### Choice of a crystal among films that contain aluminium by ionisation energy

An ionisation energy of 5.608 eV, within 0.030 eV, is the target for a search among 13 films that contain aluminium. The calculations use r2SCAN in GPAW, one candidate after another.

The table gives the mean nearest-neighbour distance of the candidates, known from earlier calculations.

| candidate | crystal structure | film | mean nearest-neighbour distance (Å) |
|---|---|---|---|
| AlP(10-10) | wurtzite | 10.0 Å | 2.3193 |
| AlGa4As5(100) | Imm2 | 6.0 Å | 2.4441 |
| Al2SbP(11-20) | R3m | 12.4 Å | 2.4295 |
| AlN(110) | zinc blende | 6.2 Å | 1.8210 |
| AlTlAsP(11-20) | P3m1 | 6.2 Å | 2.4421 |
| AlGeP(11-20) | P3m1 | 7.8 Å | 2.3545 |
| AlIn2As3(100) | I-4m2 | 6.3 Å | 2.5480 |
| AlGa2SbAs2(100) | I-4m2 | 6.2 Å | 2.4891 |
| AlGa2As3(11-20) | P3m1 | 4.0 Å | 2.3923 |
| AlAgO2(010) | Pna2_1 | 3.4 Å | 1.8167 |
| Al2BAsP2(100) | I-4m2 | 3.6 Å | 2.1066 |
| Al3As2P(010) | Imm2 | 6.0 Å | 2.3961 |
| Al2GaAs3(11-20) | P3m1 | 6.0 Å | 2.4401 |

For films that contain aluminium, earlier results link a larger mean nearest-neighbour distance to a lower ionisation energy in most cases. The choice of the next candidate follows this trend.

The search starts with Al2SbP(11-20), which gives 5.128 eV.

To raise the result, a crystal with a smaller mean nearest-neighbour distance is taken: Al2BAsP2(100) (2.1066 Å). Its result is 5.349 eV.

This is too low, so the next candidate has a smaller mean nearest-neighbour distance: AlN(110), at 1.8210 Å. It gives 5.897 eV.

The search ends without a match. From the results so far and the rule that guided the search, the wanted crystal should have a mean nearest-neighbour distance between 1.8210 Å and 2.1066 Å, yet no untried candidate falls in that range. The closest result was 5.349 eV, for Al2BAsP2(100).